Selecting among crystals that contain scandium by bulk modulus

Calculations with PET-OMat-S+D3(BJ) in UPET 0.3.1 determine the bulk modulus of 9 crystals that contain scandium, one at a time, until one comes to 41.99 GPa, within 7.00 GPa.

The table lists the volume per atom of each candidate from earlier calculations.

| candidate | structure | volume per atom (Å³) |
|---|---|---|
| Sc4InN5 | Immm | 11.52 |
| Y2ScInN4 | R3m | 13.14 |
| YScB2S6 | R-3 | 20.08 |
| Y2Sc3In2N7 | R3m | 12.53 |
| Y2ScGaN4 | R3m | 12.35 |
| Y2ScAlN4 | R3m | 12.02 |
| Sc2SeS2 | P-3m1 | 26.89 |
| LuScCl6 | R3 | 26.97 |
| ScTaCl8 | P2 | 26.44 |

Earlier data on crystals that contain scandium show that the bulk modulus is mostly lower where the volume per atom is larger. This holds for crystals that contain scandium and directs the search.

Y2Sc3In2N7 comes first and gives a bulk modulus of 179.98 GPa. This is too high, so a crystal with a larger volume per atom is next: ScTaCl8, at 26.44 Å³. It gives 12.27 GPa. This is too low, so a crystal with a smaller volume per atom is next: YScB2S6, at 20.08 Å³. It gives 74.44 GPa. Expected range for the volume per atom: 20.08 Å³ to 26.44 Å³, from the results so far and the search rule. Target: 41.99 GPa. No untried candidate falls inside this range. Nearest computed value: 12.27 GPa, for ScTaCl8.